# Dependence of the volume per atom of Co3Ni2Si10 (C2/m) on strain along [010] under uniaxial stress

The target is a volume per atom of 13.06 Å³ for Co3Ni2Si10 (C2/m), within 0.01 Å³. The corresponding strain along [010] under uniaxial stress is located by a sequence of MACE-MPA-0 calculations in MACE. The set of settings at which runs are possible is limited to -1, 0, +1 and +2 %.

The search begins at +2 %, where the value is 13.20 Å³. The current value is too high. It is known that stretching a crystal usually gives it more volume. The search therefore moves to 0 %, which yields 13.10 Å³. The straight line through the two most recent results meets the target at roughly −0.8 %. At −1 %, the nearest setting that can be used, the calculation gives 13.06 Å³. The target, 13.06 Å³, is thus reached within the tolerance after three runs.